### A crystal with the wanted minimum direct gap, picked from crystals of three elements

Which of these 10 crystals of three elements has a minimum direct gap of 2.228 eV, give or take 0.300 eV? We work through them one by one with HSE06 runs in the unnamed code. All geometries had been relaxed with r2SCAN before this step. Here is the mean atomic mass for every candidate, known before the search:

```
candidate  structure  mean atomic mass (u)
AlIn2P3         Imm2                  58.3
SiGe2C3         P3m1                  34.9
Li2GeF6         P321                  22.3
AlIn2Sb3        Imm2                 103.7
Li2SiF6         P321                  17.3
AlIn2As3        Imm2                  80.2
Zn3HgS4         P3m1                  65.6
MgSO4           Cmcm                  20.1
ZnSnAs2        I-42d                  83.5
LuAlO3          R-3c                  50.0
```

For crystals of three elements, past results show mean atomic mass and minimum direct gap mostly moving in opposite directions: a higher mean atomic mass, a smaller minimum direct gap. That steers the search.

1. AlIn2Sb3 goes first and gives 0.908 eV.
2. Below target. Next is ZnSnAs2, with a lower mean atomic mass (83.5 u). Result: 0.698 eV.
3. The result for ZnSnAs2 goes against the guide, so there is more at play than mean atomic mass. We keep going. AlIn2As3 follows, as its mean atomic mass of 80.2 u is lower and the last result was too low. The result is 1.098 eV.
4. That falls short. Trying a lower mean atomic mass with AlIn2P3 (58.3 u) gives 2.135 eV.

That settles it: this is the crystal we were looking for.